For 8 crystals of space group Cm, the aim is to find one with a band gap of 2.292 eV (tolerance 0.090 eV). The band gap was obtained one candidate at a time, using PW91 in SIESTA. Structural relaxation was done separately with PBEsol, and the relaxed structures were used as input. Already known for each candidate is the mean atomic mass, as listed here:

| candidate | mean atomic mass (u) |
|---|---|
| ZrTi3O8 | 30.23 |
| Al4GaInSb2As4 | 69.64 |
| Sc2Al3In2N7 | 35.61 |
| Al2GaIn2As5 | 72.79 |
| BaSrTi2O6 | 41.67 |
| Hf2SiC3 | 70.18 |
| Ge3Sn2Te3Se2 | 99.61 |
| ZrGe3O8 | 36.43 |

Earlier results for crystals of space group Cm indicate that those with a higher mean atomic mass mostly have a smaller band gap, and the choice was guided by this. The search begins with ZrGe3O8. Its band gap comes out as 2.193 eV. As the result is below the target, Sc2Al3In2N7 was chosen next for its lower mean atomic mass (35.61 u). This gives 2.302 eV. The search therefore stops here, since this is the crystal that was sought.